# Search over share of S replaced by Se for a given formation energy of Mo2TeS3 (single layer)

For Mo2TeS3 (single layer), we look for the share of S replaced by Se at which the formation energy equals −0.657 eV/atom within a tolerance of 0.009 eV/atom. The answer is found by running r2SCAN calculations in GPAW at several settings. Calculations in this data set can be run only at 0, 16.7, 66.7, 83.3 and 100 %, and no intermediate settings are available.

The search begins at 100 %, where the result is −0.628 eV/atom. The search began at one end of the settings, where the result turned out too high. Only one direction was left open after that, and the following run, at 83.3 %, gave −0.657 eV/atom. As this lies within the tolerance of the target, the search ended at this point.